**Matching a wanted minimum direct gap among crystals of space group Cm**

Among 12 crystals of space group Cm, I looked for a minimum direct gap of 1.79 eV to within 0.10 eV, calculating one candidate at a time with r2SCAN+D3(BJ)-ATM in the unnamed plane-wave code.

Here is the volume per atom of each candidate, as found in earlier calculations.

```
candidate,volume per atom (Å³)
ZrTi3O8,12.57
AlGa3As2P2,21.29
Al2SiGeO7,10.37
CaMg2ZnCd2Se6,27.52
Sc2AlGaN4,10.11
In2SiGeO7,12.38
CaMg2ZnCd2O6,13.95
Ga2SiGeO7,10.93
AlGa4InN6,11.75
Sc2SiGeO7,11.90
AlGaIn4As6,26.14
ZrHf3Se3S5,23.85
```

For crystals of space group Cm, earlier results show a clear tendency: a larger volume per atom mostly comes with a smaller minimum direct gap. I let this guide the choice.

First up is ZrTi3O8, with a minimum direct gap of 3.44 eV. Since the value is too high, I chose ZrHf3Se3S5, with a volume per atom of 23.85 Å³, which is larger. The result is 0.96 eV. By a straight line through the last two points, the target should lie at a volume per atom near 20.07 Å³. I chose AlGa3As2P2 (21.29 Å³) and got 1.73 eV. This is the crystal I was looking for, and the search ends after three runs.